Adjusting the volume per atom of Y6ScAlN8 (P2/m) by strain along [100] under uniaxial stress

Calculations with PBEsol in VASP 6.6.1 are carried out at several settings of strain along [100] under uniaxial stress in order to determine where the volume per atom of Y6ScAlN8 (P2/m) reaches 13.234 Å³, within 0.005 Å³. The set of admissible settings is restricted to 0, +0.5, +1 and +1.5 %.

The search begins at +1 %, where the result is 13.267 Å³. The present value is too high. As stretching a crystal usually gives it more volume, the appropriate next setting is 0 %. The calculation at this setting gives 13.195 Å³. On a linear estimate from the last two runs, the target lies near +0.54 %. The closest setting available is +0.5 %, and the result there is 13.231 Å³. This result is within the tolerance, and the search ends after three runs.